Which biaxial strain in the (0001) plane brings the density of states near the Fermi level of CoRh (P3m1) to 1.32 states/eV per atom, within 0.01 states/eV per atom? The answer is sought with PBEsol in GPAW. Calculations are available only at the following settings: -2.4, -1.2, 0, +1.2 and +2.4 %.

The search begins at 0 %, with a result of 1.27 states/eV per atom.
This is too low, and one run does not show which way to go. A second run at -2.4 % gives 1.20 states/eV per atom.
From the last two runs, a linear estimate gives about +1.7 %. The closest available setting, +1.2 %, yields 1.32 states/eV per atom.
This lies within the tolerance of the target, so the search ends after three runs.